Problem: at which share of Sn replaced by Pb does the volume per atom of SnTe (rock salt) reach 33.548 Å³, within 0.100 Å³? We answer this with PBE calculations in Quantum ESPRESSO. Calculations are available only at the following settings: 0, 25, 50, 75 and 100 %.

We begin at 100 % and obtain 35.330 Å³. Here the first result is too high, and it came from an extreme setting. That leaves settings on one side only. Taking 50 % next, we obtain 34.147 Å³. Drawing a straight line through the last two points gives an estimate of about 25 %. We run the nearest setting, 25 %, and get 33.519 Å³. Since this result is within the tolerance of the target, no further run is needed.

The table below lists every run described above, in the order in which it was made.

| share replaced (%) | volume per atom (Å³) |
|---|---|
| 100 | 35.330 |
| 50 | 34.147 |
| 25 | 33.519 |